## A search of films with (0001) faces for a target electron affinity

Our question is which of 15 films with (0001) faces has an electron affinity equal to 5.329 eV, within a tolerance of 0.100 eV. We answer it by calculating one candidate at a time, with LDA in VASP. Before we begin, it is helpful to see the band gap of each candidate. The values in the table come from earlier calculations.

| candidate | crystal structure | film | band gap (eV) |
|---|---|---|---|
| LiNb2HO6(0001) | – | 9 Å, H at the surface | 3.401 |
| Gd2O3(0001) | P-3m1 | 17.3 Å | 2.765 |
| La2O3(0001) | P-3m1 | 5.9 Å | 3.880 |
| NaLiNb2O6(0001) | – | 9 Å, Na at the surface | 4.010 |
| LiNbO3(0001) | – | 9 Å, Li at the surface | 4.013 |
| Ag3AuS2(0001) | R32 | 5.5 Å | 0.348 |
| Ge3N4(0001) | P6_3/m | 6.1 Å | 1.171 |
| Bi(0001) | R-3m | 3.8 Å | 0.454 |
| Te(0001) | P3_121 | 11.9 Å | 0.174 |
| Si3N4(0001) | – | 7 Å, N at the surface | 1.819 |
| GaInO3(0001) | R-3 | 9.3 Å | 1.943 |
| In2S3(0001) | R-3c | 8.7 Å | 1.685 |
| Si15P2N18(0001) | – | 7 Å, P at the surface | 1.401 |
| Si3H(0001) | – | 10 Å, H-capped, H at the surface | 0.747 |
| Si15Sb2N18(0001) | – | 7 Å, Sb at the surface | 1.486 |

Earlier results for films with (0001) faces show that those with a larger band gap mostly have a smaller electron affinity. We use this trend to guide our choice.

We begin with GaInO3(0001). Its electron affinity comes out as 4.660 eV. Because this is too low, the next run is for Ge3N4(0001), a crystal with a smaller band gap (1.171 eV). It yields 5.332 eV. This is the crystal we were looking for, and the search ends here after two runs.